We are looking for an ionisation energy of 6.83 eV, within 0.10 eV, among 9 films that contain sodium. The ionisation energy is calculated for one crystal at a time, with HSE06@PBE in GPAW 26.7.0. A relaxation with PBEsol provided the crystal structures for these calculations. The table below lists the band gap of each candidate, known from earlier calculations.

| candidate | crystal structure | film | band gap (eV) |
|---|---|---|---|
| NaLi2H3(10-10) | P-3m1 | 10.5 Å | 3.037 |
| NaGaTe2(101) | I4/mcm | 10.4 Å | 1.526 |
| Na2MgCl4(100) | Pbam | 17.2 Å | 5.234 |
| Na2Zn2S3(010) | P2_1/c | 10.6 Å | 3.462 |
| Na2SO4(001) | Fddd | 12.3 Å | 6.631 |
| Na2HCl(11-20) | R-3m | 7.4 Å | 4.272 |
| NaLaCd4P4(100) | P2/m | 14.0 Å | 1.629 |
| NaSi2N3(110) | Cmc2_1 | 14.3 Å | 4.327 |
| NaYSO(11-20) | P3m1 | 8.5 Å | 3.933 |

Earlier results for films that contain sodium show that those with a larger band gap mostly have a higher ionisation energy. We use this to guide the choice.

Our first calculation is for Na2SO4(001), and it gives an ionisation energy of 8.38 eV.

That's above the target. Next is NaSi2N3(110), whose band gap is smaller at 4.327 eV, and it gives 5.34 eV.

A linear estimate from the last two results suggests a band gap of roughly 5.456 eV. We take Na2MgCl4(100), whose band gap of 5.234 eV is nearest, and get 7.77 eV.

The search ends without finding a suitable crystal. By our rule and the values computed so far, the band gap should lie between 4.327 eV and 5.234 eV, yet none of the remaining candidates falls there. The closest result was for Na2MgCl4(100), which gave 7.77 eV.